**Adjusting the pressure to reach a set maximum zone-centre phonon frequency without LO shift in B2SbAs (R3m)**

Using PBEsol in VASP, we determined the pressure required for the maximum zone-centre phonon frequency without LO shift of B2SbAs (R3m) to equal 725.83 cm⁻¹ within 3.00 cm⁻¹. Runs are available at 0, 2, 4 and 8 GPa and at no other settings.

The first calculation, at 0 GPa, gave 674.14 cm⁻¹. The result at the limiting setting was too low, which left a single direction open for the search. The value obtained with 4 GPa was 700.45 cm⁻¹. The last two results, joined by a straight line, point to about 7.9 GPa. A calculation at the nearest available setting, 8 GPa, gave 724.75 cm⁻¹. With this value inside the tolerance, the search was concluded.